Which of 9 crystals of four elements has a minimum direct gap of 1.6 eV, within 0.1 eV? The minimum direct gap is calculated for one candidate at a time with PBEsol in GPAW.

Previous calculations have determined the mean nearest-neighbour distance of each candidate. These values are collected in the table below.

| candidate | mean nearest-neighbour distance (Å) |
|---|---|
| BaZr2SnO6 (Pmm2) | 2.1468 |
| ZrHfSi2O8 (I-4m2) | 1.7199 |
| ScAlIn2As4 (P3m1) | 2.5612 |
| Al3GaSb2As2 (Cmm2) | 2.5287 |
| Na2Sb2TeSe3 (Pm) | 2.8997 |
| ZnCdHgTe3 (P3m1) | 2.7177 |
| Rb2LiRhCl6 (P-3m1) | 2.5702 |
| HfTi2SiO8 (Pmm2) | 1.8837 |
| Ti2SnPb3O9 (P4mm) | 2.0478 |

In earlier results for crystals of four elements, the minimum direct gap mostly falls as the mean nearest-neighbour distance rises, so that a larger mean nearest-neighbour distance goes with a smaller minimum direct gap. The candidates are chosen accordingly.

Starting with ZrHfSi2O8, the calculated minimum direct gap is 5.1 eV.

The result is above the target. The search therefore moves to a crystal with a larger mean nearest-neighbour distance, Rb2LiRhCl6 (2.5702 Å), which gives 1.6 eV.

This value matches 1.6 eV within the tolerance, so this crystal is the one that was looked for.